The aim was to find, among 10 crystals with the fcc structure, a crystal with a product of resistivity and mean free path of 3.269 ×10⁻¹⁶ Ω m² within 0.200 ×10⁻¹⁶ Ω m². Calculations used LDA in FLEUR, one candidate after another. The structures used here had been relaxed with PBEsol. Earlier calculations provide the Fermi velocity for all candidates. The table lists them.

```
candidate  mean Fermi velocity (×10⁵ m/s)
Li                                  7.813
Hf                                  4.828
Au                                 13.292
Pt                                  4.356
Cu                                 10.930
In                                 14.398
Pb                                 14.153
Zr                                  5.093
Ti                                  3.614
Rh                                  6.267
```

We guided the choice by a trend seen in earlier results for crystals with the fcc structure. Those with a higher Fermi velocity mostly show a larger product of resistivity and mean free path.

For Cu, the first candidate, the product of resistivity and mean free path is 6.517 ×10⁻¹⁶ Ω m². The result exceeds the target. Pt, with its lower Fermi velocity of 4.356 ×10⁵ m/s, gives 3.445 ×10⁻¹⁶ Ω m². It is therefore the crystal we were looking for. The search took two runs.